Using PBE in the unnamed code, I calculate the Young's modulus of 11 crystals of space group C2/m one at a time until one gives 147 GPa within 10 GPa. I list below the volume per atom of each candidate, as known from earlier calculations.

<table>
<tr><th>candidate</th><th>volume per atom (Å³)</th></tr>
<tr><td>AgHgPd2</td><td>17.263</td></tr>
<tr><td>ScAl3Ga2N6</td><td>9.404</td></tr>
<tr><td>TiNbMo2</td><td>16.399</td></tr>
<tr><td>Y2Sc2InN5</td><td>13.129</td></tr>
<tr><td>BaAu2PbO4</td><td>20.224</td></tr>
<tr><td>Sc3AlN4</td><td>10.780</td></tr>
<tr><td>In2Ni3Bi2</td><td>20.157</td></tr>
<tr><td>Al2Ga3InN6</td><td>9.903</td></tr>
<tr><td>YSc4N5</td><td>12.160</td></tr>
<tr><td>Zr8CN7</td><td>12.246</td></tr>
<tr><td>Al2O3</td><td>9.656</td></tr>
</table>

Among crystals of space group C2/m, those with a larger volume per atom have mostly shown a lower Young's modulus in earlier results. I relied on this when selecting candidates.

In2Ni3Bi2 comes first, and its Young's modulus is 70 GPa.

The last result falls short, so I turn to TiNbMo2, whose volume per atom of 16.399 Å³ is smaller. This gives 151 GPa.

So this crystal is the one I was looking for, found after two runs.